## Finding the biaxial strain in the (0001) plane that gives MgSiN2 (P3m1) a desired minimum direct gap

To find out which biaxial strain in the (0001) plane gives MgSiN2 (P3m1) a minimum direct gap of 1.305 eV, within 0.008 eV, we carry out a series of PBE calculations in VASP 6.6.1. Calculations are available only at the following settings: 0, +0.5, +1 and +1.5 %.

The first run, at 0 %, gives 1.456 eV. Starting at the limit of the range, the first run gave too high a value. The remaining settings all lie on one side of it. Of these, +1 % comes next. Its run gives 1.354 eV. From a linear estimate based on the last two runs, the target should be reached near +1.48 %. The closest setting we can use is +1.5 %, and it yields 1.301 eV. This is close enough to 1.305 eV to end the search, which took three runs in total.